## Finding the biaxial strain in the (001) plane that gives Al3Co (P4/mmm) the wanted minimum optical phonon frequency

At what biaxial strain in the (001) plane does Al3Co (P4/mmm) reach a minimum optical phonon frequency of 117.55 cm⁻¹, within 0.50 cm⁻¹? To find out, I run calculations with r2SCAN in the unnamed plane-wave code. Runs are possible only at the following settings: 0, +0.8, +1.6 and +2.4 %.

At +2.4 % the result is 128.29 cm⁻¹.

The value from the first run, taken at an end of the range, was too high. The settings left to try all lie on the same side of it. Of these, +0.8 % is next, with a result of 120.01 cm⁻¹.

Linearly, the last two runs point to about +0.32 %. The run at 0 %, as close as the settings allow, gives 117.59 cm⁻¹.

That is close enough to the target of 117.55 cm⁻¹, and the search stops after three runs.

The runs described so far are listed below in the order in which they were done.

\begin{tabular}{lr}
\hline
strain (\%) & min. optical phonon at Γ (cm⁻¹) \\
\hline
2.4 & 128.29 \\
0.8 & 120.01 \\
0 & 117.59 \\
\hline
\end{tabular}